Which biaxial strain in the (001) plane brings the minimum direct gap of Cu2O (Pn-3m) to 1.154 eV, within 0.020 eV, can be answered with G0W0@PBE calculations in VASP, and that is what was done here. Before these calculations, all structures had been relaxed with PBEsol. The choice is restricted to 0, +0.8, +1.6 and +2.4 %, since those are the only settings at which runs can be made.

The search begins at 0 %, which gives 1.299 eV. The first run used the setting at the very end of the range, and its result was too high, so the search continued with the settings on the only side left, beginning with +1.6 %. It gave 1.013 eV.

A straight line through the last two runs reaches the target at about +0.81 %. The nearest available setting is +0.8 %, which gives 1.158 eV. The result is within the tolerance, which ends the search after three runs.

For reference, here are all the runs described above, in the order I made them:

| strain (%) | minimum direct gap (eV) |
|---|---|
| 0 | 1.299 |
| 1.6 | 1.013 |
| 0.8 | 1.158 |